# Selecting a crystal with a prescribed maximum atomic spin moment from crystals of space group Cmmm that contain silver

The task is to identify which of 13 crystals of space group Cmmm that contain silver reaches a maximum atomic spin moment of 3.7 μB within 0.2 μB. Calculations with PBEsol in VASP treat one candidate at a time. Earlier calculations give the mean nearest-neighbour distance of each candidate, listed in the following table.

| candidate | mean nearest-neighbour distance (Å) |
|---|---|
| CoAg3 | 2.6443 |
| FeAg | 2.6142 |
| Fe2CoAg | 2.4351 |
| EuCd2Ag3 | 2.8877 |
| Ni3Ag | 2.5627 |
| Li2EuAg3 | 2.7740 |
| EuAg4Au | 2.8393 |
| Mn3Zn4Ag | 2.6040 |
| Ag3Ru | 2.7253 |
| EuAg3Au2 | 2.8411 |
| MnAg3 | 2.8321 |
| Mn3Zn2Ag | 2.6458 |
| EuAg3Hg2 | 2.8855 |

The choice of candidates is guided by earlier results for crystals of space group Cmmm that contain silver, in which a larger mean nearest-neighbour distance mostly coincides with a larger maximum atomic spin moment. Starting with Fe2CoAg, the maximum atomic spin moment is found to be 2.7 μB. Too low a value calls for a larger mean nearest-neighbour distance, so Mn3Zn4Ag (2.6040 Å) follows. It gives 3.0 μB. The result lies below the target. The search therefore moves to CoAg3, whose mean nearest-neighbour distance is larger at 2.6443 Å, and obtains 1.8 μB. The result for CoAg3 moved away from the target, against the rule of thumb, so the mean nearest-neighbour distance does not account for everything. The search continues. To raise the value, the next candidate is Ag3Ru, with a larger mean nearest-neighbour distance of 2.7253 Å. Its result is 0.7 μB. The value for Ag3Ru departs from the expected trend and moves away from the target. This shows that the mean nearest-neighbour distance is not the sole influence. The search continues. To raise the value, the next candidate is EuAg3Hg2, with a larger mean nearest-neighbour distance of 2.8855 Å. Its result is 6.6 μB. The last two results, joined by a straight line, point to a mean nearest-neighbour distance of about 2.8068 Å. MnAg3, with 2.8321 Å, is the closest remaining candidate and gives 3.8 μB. With this result the search for a crystal matching 3.7 μB is complete.